Screening crystals of space group C2/m that contain selenium for a target mean nearest-neighbour distance

The question is which of 13 crystals of space group C2/m that contain selenium has a mean nearest-neighbour distance of 3.088 Å, within 0.030 Å. I answer it by calculating the candidates one after another with PBEsol in Quantum ESPRESSO. The candidates are listed below with their known values of mean atomic mass.

\begin{tabular}{lr}
\hline
candidate & mean atomic mass (u) \\
\hline
Ni3Se4 & 70.3 \\
Pb6Te3Se2S & 151.3 \\
Pb6SeS5 & 123.5 \\
V2TeSe & 77.1 \\
LiCuAgSe2 & 67.3 \\
Ti3SiSe8 & 67.0 \\
Ge6TeSe5 & 79.9 \\
BaSe3 & 93.6 \\
Pb4TeSe2S & 143.3 \\
Pb2TeSe & 155.2 \\
LiAsSe2 & 60.0 \\
V2SeS & 53.2 \\
Sb4Te3Se3 & 110.7 \\
\hline
\end{tabular}

I used a trend from earlier results for crystals of space group C2/m that contain selenium. Those with a higher mean atomic mass mostly also have a larger mean nearest-neighbour distance.

Starting with V2TeSe, I get 2.527 Å for the mean nearest-neighbour distance. Since the result is too low, I moved to Pb2TeSe, whose mean atomic mass is higher at 155.2 u. The result is 3.100 Å. This is the crystal I was looking for, so the search ends after two runs.